### Which of the crystals of space group Cm has the wanted formation energy

Question: which of 11 crystals of space group Cm has a formation energy of −0.859 eV/atom, within 0.040 eV/atom? Formation energy was calculated one candidate at a time with PBEsol in Quantum ESPRESSO. Each candidate already has a calculated volume per atom from earlier work. These are the values:

\begin{tabular}{lr}
\hline
candidate & volume per atom (Å³) \\
\hline
Ga4SbAs2P & 23.403 \\
Al4SbAsP2 & 22.965 \\
Al5GaSb2P4 & 22.914 \\
Al2Ga3BN6 & 10.114 \\
Nb5Se3S & 17.909 \\
Zr4HfNbN6 & 11.489 \\
Pd3Sn2Sb2 & 20.579 \\
Si7Ge4Sn & 21.884 \\
WMoAsP3 & 14.973 \\
Ta3Nb3CN5 & 10.494 \\
YAl2InN4 & 13.417 \\
\hline
\end{tabular}

The choice is guided by earlier results for crystals of space group Cm, where a larger volume per atom mostly came with a higher formation energy.

The first run, for Ga4SbAs2P, gives −0.252 eV/atom. Since the value is too high, a smaller volume per atom is needed. Nb5Se3S, with 17.909 Å³, gives −0.832 eV/atom. That is close enough to −0.859 eV/atom to be within the tolerance, so this crystal is the one sought.